## Searching crystals of two elements for a target density

Here I try to find, out of 10 crystals of two elements, one whose density is 4.567 g/cm³ within 0.300 g/cm³. Each candidate is calculated separately with r2SCAN in VASP 6.6.1.

I already have the mean atomic mass for every candidate, as listed here.

```
candidate    structure  mean atomic mass (u)
TlBr2             R-3m                   121
MnSi         rock salt                    42
TiCo       zinc blende                    53
NdTe         rock salt                   136
LiCl          P6_3/mmc                    21
TiAl3             Pmm2                    32
GeSn2             P3m1                   103
SiGe              R-3m                    50
NbRu            P4/mmm                    97
HfMo         CsCl type                   137
```

Among crystals of two elements, those with a higher mean atomic mass have mostly shown a higher density in earlier results. I relied on this when selecting candidates.

The first candidate is NdTe, with a density of 6.760 g/cm³. The result is too high. I move to a lower mean atomic mass and try GeSn2 (103 u), which gives 5.530 g/cm³. That is too high, so I take a crystal with a lower mean atomic mass next: TiCo, with 53 u. It gives 4.846 g/cm³. This is the crystal I was looking for.